Which of 10 crystals that contain chlorine has a band gap of 1.702 eV, to within 0.070 eV? To answer this, the band gap is calculated for one candidate at a time, with PBEsol in Elk 10.4.9. The crystal structures had been relaxed beforehand with another method, r2SCAN. The mean atomic mass of each candidate is known already. The values are these:

| candidate | mean atomic mass (u) |
|---|---|
| NaAgCl2 (R-3m) | 50 |
| Li6BrClO2 (P4/mmm) | 19 |
| AgCl (rock salt) | 72 |
| K2SnCl6 (Fm-3m) | 46 |
| CsCoCl3 (P6_3/mmc) | 60 |
| Cs2PbCl6 (Fm-3m) | 76 |
| Cs2PtCl6 (Fm-3m) | 75 |
| NaCdCl3 (cubic perovskite) | 48 |
| NaAgCl2 (P-3m1) | 50 |
| KAgCl2 (P-3m1) | 54 |

Since earlier results for crystals that contain chlorine show the band gap mostly to be smaller when the mean atomic mass is higher, the candidates are chosen with this in mind. The search begins with NaAgCl2 (P-3m1), for which the calculation gives 1.486 eV. That is too low, so the next candidate is a crystal with a lower mean atomic mass: NaCdCl3, whose mean atomic mass is 48 u. It gives 1.708 eV. The result fits the target, so this is the crystal in question. In all, two runs were made.